The task is to find the biaxial strain in the (001) plane at which PtS (P4_2/mmc) has an elastic constant C33 of 333.66 GPa, allowing a deviation of 2.00 GPa. To do so, we perform calculations with PBEsol in Quantum ESPRESSO. In the present case, a calculation can be run at -3, -2, -1 and 0 % only.

A first calculation is made at 0 %. The result is 329.11 GPa.

With the first run at an end of the range and its result too low, the remaining candidates lie on one side. −2 % is run next and gives 352.33 GPa.

Since the results at −2 % and 0 % enclose the target, the next run is at −1 %, between the two. The result is 340.71 GPa.

The search ends without a setting that meets the tolerance. The target of 333.66 GPa lies between the results for −1 % and 0 %, which are neighbouring settings, but neither result is close enough. The closer of the two is 0 %, with 329.11 GPa. A straight line between the two results reaches the target at about −0.4 %.